## Finding the pressure that gives Ti2TaVSi4 (Pmm2) a chosen lattice parameter c

At which pressure does the lattice parameter c of Ti2TaVSi4 (Pmm2) reach 4.3323 Å, within 0.0100 Å? Calculations with optB88-vdW in CP2K answer this. The available settings are limited to 0, 4, 8, 12 and 16 GPa.

The first run is at 0 GPa and gives 4.4799 Å. So far the value is too high. It is known that pressure usually shortens the lattice parameters. This points to 4 GPa as the next setting. The result is 4.3903 Å.

Joined by a straight line, the last two runs reach the target at about 6.6 GPa. So the next run is at 8 GPa, the nearest setting available. It gives 4.3290 Å. This matches the target of 4.3323 Å within the tolerance. The search stops here.